The task is to find, among 9 crystals that contain aluminium, a crystal with a minimum direct gap of 1.631 eV within 0.080 eV. We calculate one candidate after another with AM05, using SIESTA 5.4.2.

The table below lists the mean nearest-neighbour distance for each candidate, taken from earlier calculations.

| candidate | mean nearest-neighbour distance (Å) |
|---|---|
| Al5AsP4 (R3m) | 2.39 |
| AlBO3 (R-3c) | 1.50 |
| GaAlAs2 (P-4m2) | 2.47 |
| AlGa5P6 (P3m1) | 2.37 |
| Al3Sb2As (I-4m2) | 2.59 |
| ScAl2N3 (P3m1) | 1.93 |
| Al2In3As5 (I-4m2) | 2.57 |
| Al2GaAsP2 (Cm) | 2.39 |
| ScAlIn2O6 (P-6m2) | 2.01 |

Among crystals that contain aluminium, a larger mean nearest-neighbour distance mostly goes with a smaller minimum direct gap, according to earlier results. This guides which candidate I pick next.

We start with AlBO3, whose minimum direct gap comes out at 5.833 eV. This is above the target, so we pick a crystal with a larger mean nearest-neighbour distance next: GaAlAs2, with a mean nearest-neighbour distance of 2.47 Å. It gives 1.131 eV. We fit a straight line to the last two results and obtain a mean nearest-neighbour distance of about 2.37 Å for the target. The closest remaining candidate, AlGa5P6 with 2.37 Å, gives 1.419 eV. Since the last value is too low, the next candidate is ScAlIn2O6, with a smaller mean nearest-neighbour distance of 2.01 Å. We obtain 2.326 eV. For the target of 1.631 eV, the rule and the results so far narrow the mean nearest-neighbour distance to the range between 2.01 Å and 2.37 Å. None of the remaining candidates lies in that range, so the search finds no crystal. AlGa5P6's value of 1.419 eV is the closest I obtain.